Target elastic constant C12: a search among crystals of three elements

This memo tracks a search through 9 crystals of three elements for an elastic constant C12 of 22.44 GPa, within 5.00 GPa. Each candidate is run separately with r2SCAN+SOC in the unnamed plane-wave code.

Here is the volume per atom of each candidate, taken from earlier calculations:

| candidate | structure | volume per atom (Å³) |
|---|---|---|
| Sr3BiP | Pm-3m | 38.2 |
| Sr3BiAs | Pm-3m | 40.2 |
| Sr3BiN | Pm-3m | 28.5 |
| PdMoSi2 | P4/mmm | 13.9 |
| AlIn2Sb3 | P-3m1 | 26.6 |
| NbRuSb | half-Heusler | 19.5 |
| In4PN3 | P-43m | 17.8 |
| Y2InPb5 | I4/mmm | 27.9 |
| Ga4PN3 | P-43m | 13.4 |

Earlier work on crystals of three elements gives a useful rule of thumb: larger volume per atom, mostly lower elastic constant C12. That is what steers the next pick.

1. First up is PdMoSi2, with an elastic constant C12 of 192.26 GPa.
2. That is too high, so we move to a crystal with a larger volume per atom: Sr3BiAs, at 40.2 Å³. It gives 4.73 GPa.
3. Linear estimate from the last two results: a volume per atom of about 37.7 Å³. Among the candidates left, Sr3BiP is closest (38.2 Å³) and gives 5.94 GPa.
4. We fell short, so the next pick has a smaller volume per atom. That is Sr3BiN, with 28.5 Å³, giving 20.27 GPa.

This is the crystal we were looking for, so the search stops after four runs.